Question: at which strain along [010] under uniaxial stress does the volume per atom of TiSi2O6 (C2) reach 15.273 Å³, within 0.030 Å³? I answer it with MACE-MPA-0 calculations in MACE 0.3.16. I can only run the calculations at -1, 0, +1 and +2 %.

Run 1, at 0 %, gives 15.220 Å³.

Stretching a crystal usually gives it more volume. With the current value too low, that points me to +1 %, and the run there gives 15.345 Å³. I end the search without a match. 15.273 Å³ lies between the results for 0 % and +1 %, which are neighbours, yet both miss by more than the tolerance. 0 % comes nearest with 15.220 Å³. Interpolating linearly between them, I would expect 15.273 Å³ at about +0.4 %.